**The mean nearest-neighbour distance of CaMnO3 (cubic perovskite) as a function of pressure**

At which pressure does the mean nearest-neighbour distance of CaMnO3 (cubic perovskite) come to 2.0101 Å, within 0.0010 Å? We answer this with r2SCAN calculations in VASP 6.6.1. Calculations are available only at 0, 2.5, 5 and 7.5 GPa.

Starting at 0 GPa, we obtain 2.0181 Å. The value so far is too high. Since pressure usually brings the atoms closer together, the next run used 5 GPa, which gave 2.0025 Å. A straight line through the two most recent points meets the target near 2.6 GPa. The run at 2.5 GPa, the nearest possible setting, yields 2.0101 Å. The target of 2.0101 Å is thus met within the tolerance, and the search stops here.